At which strain along [0001] under uniaxial stress does the uniaxial stress of Al2GaInO6 (R3) reach 3.4 GPa, within 0.6 GPa? Answered by r2SCAN+D3(BJ) calculations in the unnamed code. Choice of setting is restricted to -2, -1, +1 and +2 %.

The first setting, −1 %, gives −3.1 GPa. The result so far is too low, and more stretching needs more tensile stress. +2 % is therefore next and gives 6.2 GPa.

A straight line through the last two runs reaches the target near +1.1 %. The nearest available setting is +1 %, which gives 3.1 GPa. Done: +1 % gives 3.1 GPa, close enough to 3.4 GPa, in three runs.